Among 10 crystals of four elements, which one has a longitudinal speed of sound of 6.8 km/s, within 0.1 km/s? To answer this, we calculate the longitudinal speed of sound with PET-OMat-S in UPET, one candidate after another.

We begin with known results. Earlier calculations provide the mean nearest-neighbour distance of each candidate, as listed below.

| candidate | mean nearest-neighbour distance (Å) |
|---|---|
| YSc3GaN5 (Cm) | 2.2003 |
| FeNiCu5Pt (Amm2) | 2.5455 |
| YSc2AlN4 (Cmmm) | 2.2153 |
| MnFe3Pd2Pt2 (P4mm) | 2.6896 |
| Be4CdSe4S (Imm2) | 2.2622 |
| Ti2Al6CuPt3 (Cmmm) | 2.7102 |
| Sc4AlGa3N8 (P3m1) | 2.0088 |
| Al4CoNiRu2 (R-3m) | 2.5246 |
| ZrTi3Co4Sb4 (P-43m) | 2.5643 |
| CdPbTeSe (P3m1) | 2.8557 |

Earlier results suggest a rule that holds for crystals of four elements. Where the mean nearest-neighbour distance is larger, the longitudinal speed of sound is mostly lower. We follow this rule in choosing candidates.

1. The search starts with FeNiCu5Pt, which gives 4.7 km/s.
2. This is too low. The next candidate should have a smaller mean nearest-neighbour distance. We take YSc2AlN4, with a mean nearest-neighbour distance of 2.2153 Å. It gives 8.6 km/s.
3. The value is too high. A larger mean nearest-neighbour distance is called for, so Al4CoNiRu2 comes next (2.5246 Å). The result is 6.8 km/s.

The result matches the target of 6.8 km/s. This crystal is the one sought.